To find a crystal with a minimum direct gap of 1.309 eV, within 0.080 eV, among 15 crystals of four elements, the candidates are calculated successively with PBE in VASP 6.6.1.

The mean nearest-neighbour distance of each candidate is known from earlier calculations and is listed below.

```
candidate            mean nearest-neighbour distance (Å)
Ca2TiPbO6 (P4/mmm)                                  2.13
Al4Sb2AsP (R3m)                                     2.52
Al2Ga3SbN6 (Cm)                                     1.95
Mg2HgTe2S (P3m1)                                    2.66
Ba4HfSn3O12 (Im-3m)                                 2.27
Mg2ZnCdTe4 (R3m)                                    2.77
Al5B2As5P2 (R3m)                                    2.29
Sc2GaInN4 (P-42m)                                   2.06
LaLu2AlO6 (Amm2)                                    2.11
Na4Ag2SbAs (Amm2)                                   2.87
Zn2Al3InO8 (Cm)                                     1.93
ScAl2Ga2N5 (C2/m)                                   2.06
BaAlGeH (P3m1)                                      2.16
Zn6Al3GaO12 (Cm)                                    1.95
BaLa3Sb3S (P-6m2)                                   3.06
```

In earlier results for crystals of four elements, the mean nearest-neighbour distance and the minimum direct gap mostly move in opposite directions, those with a larger mean nearest-neighbour distance having a smaller minimum direct gap. This serves as a guide to the choice.

1. The search begins with Na4Ag2SbAs, whose minimum direct gap is calculated to be 0.649 eV.
2. To raise the result, the search moves to a smaller mean nearest-neighbour distance, selecting Al4Sb2AsP (2.52 Å). The value obtained is 0.400 eV.
3. The result for Al4Sb2AsP has moved away from the target, contrary to the rule of thumb, which indicates that the mean nearest-neighbour distance is not the only factor involved. The search nonetheless continues. Being too low, this value points to a crystal with a smaller mean nearest-neighbour distance. Ca2TiPbO6, with 2.13 Å, is calculated next and gives 1.309 eV.

This crystal is therefore the one sought, and the search ends.